The aim of this part of the work was to locate the share of Pb replaced by Ba for which the lattice parameter b of Pb2SO5 (C2/m) equals 5.9774 Å within a tolerance of 0.0090 Å. The calculations were carried out with PBE in VASP. Since runs are possible only at 0, 25, 50 and 75 %, the answer is restricted to these values.

We began at 25 %, where the calculation yields 5.8459 Å. Being too low, this result called for a second run to establish the direction of change. At 75 %, we obtain 5.9831 Å. This value lies within the tolerance, so the search was complete after two runs. If one interpolates between the runs, the target of exactly 5.9774 Å is reached near 72.9 %.